Our aim was to locate the pressure at which Al3InP4 (Pm) has a lattice parameter a of 6.4692 Å, allowing a deviation of 0.0030 Å, and we did this through a series of PET-MAD-S 1.6 calculations in UPET 0.3.1. The calculations could only be carried out at 0, 0.5, 1 and 1.5 GPa, so the answer has to be read from these settings.

The search opened with a run at 0 GPa, which gave 6.4765 Å. Since pressure usually shortens the lattice parameters, and the value found so far was too high, the search shifted to 1 GPa, where the result was 6.4504 Å.

A straight line through the last two runs reaches the target at about 0.28 GPa. The nearest available setting is 0.5 GPa, and the run there gave 6.4633 Å. The settings 0 GPa and 0.5 GPa are neighbours, and the target of 6.4692 Å lies between their results, yet both miss it by more than the tolerance allows. The closest result came from 0.5 GPa, at 6.4633 Å, and a linear interpolation suggests the target would be reached at about 0.28 GPa.